### Screening crystals that contain zirconium for a target shear modulus

Problem: which of 9 crystals that contain zirconium has a shear modulus of 134.69 GPa, within 4.00 GPa? The shear modulus is calculated for one candidate at a time with PET-OMat-S in UPET 0.3.1.

Before starting, we collect the volume per atom of each candidate from earlier calculations in a table.

| candidate | volume per atom (Å³) |
|---|---|
| ZrNbCN (Pmmm) | 11.9 |
| Zr2Si3Sb (C2/m) | 18.6 |
| CaZrNi10 (P6/mmm) | 13.1 |
| ZrTa (CsCl type) | 20.4 |
| Zr3Hf3C2N2 (R3) | 14.7 |
| Zr2NiRuSi2 (R-3m) | 17.6 |
| Zr3Ag4Ge2 (P-62m) | 18.9 |
| Zr2BC (R-3m) | 13.8 |
| Zr2WMo3N6 (P3m1) | 10.8 |

For crystals that contain zirconium, a larger volume per atom mostly goes with a lower shear modulus, as earlier results show. We use this to choose. We begin with Zr3Ag4Ge2 and obtain 45.77 GPa. As the value falls short of the target, the next candidate should have a smaller volume per atom. This is CaZrNi10, at 13.1 Å³, which gives 75.26 GPa. Too low, then. Next is Zr2WMo3N6, whose volume per atom of 10.8 Å³ is smaller, and it yields 192.48 GPa. A straight line through the last two results puts the target at a volume per atom of about 11.9 Å³. Of the remaining candidates, ZrNbCN (11.9 Å³) comes nearest and gives 145.35 GPa. After four runs, the search stops. Given the results and the guiding rule, the wanted crystal should have a volume per atom between 11.9 Å³ and 13.1 Å³, yet no candidate still untried lies in that range. Of all the crystals computed, ZrNbCN came closest, with 145.35 GPa.